### Which of the crystals that contain lead has the band gap we want

Which of 11 crystals that contain lead has a band gap of 1.09 eV, within 0.20 eV? To find out, we run PBE0@PBE calculations in GPAW 26.7.0, one candidate per run. Just so it's clear where the structures come from, they had been relaxed with PBE beforehand, not with the method used for these values.

Already known for each candidate is its mean atomic mass, shown below.

| candidate | structure | mean atomic mass (u) |
|---|---|---|
| CsPbCl3 | Pnma | 89.29 |
| Si5PbN8 | Pm | 32.83 |
| SrZr2PbO6 | Pmm2 | 57.33 |
| GePbCl4 | R-3m | 70.27 |
| Ca3PbF8 | Pm-3m | 39.95 |
| TaPb2BiO6 | Amm2 | 90.03 |
| MgZnPbS3 | Imm2 | 65.51 |
| SnPbTe2 | C2/m | 145.28 |
| PbS | rock salt | 119.63 |
| PbZrO3 | cubic perovskite | 69.28 |
| SrPbF4 | R-3m | 61.80 |

Going by earlier results for crystals that contain lead, those whose mean atomic mass is higher mostly have a band gap that is smaller. That steers the next pick. The search opens with Ca3PbF8, with a band gap of 7.26 eV. The value is too high. A crystal with a higher mean atomic mass is taken next, SnPbTe2 (145.28 u), and gives 1.19 eV. This is the crystal that meets 1.09 eV, and we stop.